### Picking one of the crystals that contain sodium by its band gap

Out of 10 crystals that contain sodium, we wanted the one whose band gap is 6.8 eV, give or take 0.2 eV. Each candidate was calculated in turn with PBE+D3(BJ), using CP2K 2026.2. The table below lists the mean nearest-neighbour distance for each candidate, as known from earlier calculations.

| candidate | structure | mean nearest-neighbour distance (Å) |
|---|---|---|
| NaHgAs | P4/nmm | 2.87 |
| NaSb | P6_3/mmc | 2.99 |
| Na3Sb | P6_3/mmc | 3.09 |
| NaF | rock salt | 2.32 |
| NaHF2 | R-3m | 1.45 |
| Na3PN2O6 | Imm2 | 1.62 |
| NaNO2 | Imm2 | 1.58 |
| NaH | rock salt | 2.36 |
| Na2In2SeO3 | Imm2 | 2.26 |
| CsK2Na | P4/mmm | 4.31 |

The choice is guided by earlier results for crystals that contain sodium: in those, a larger mean nearest-neighbour distance mostly came with a smaller band gap.

I started with NaSb, which gives 0.0 eV. Since the value falls short, the next candidate is NaHF2, whose mean nearest-neighbour distance of 1.45 Å is smaller. The result is 6.8 eV. This is close enough to the target of 6.8 eV, so the search ends here, after two runs.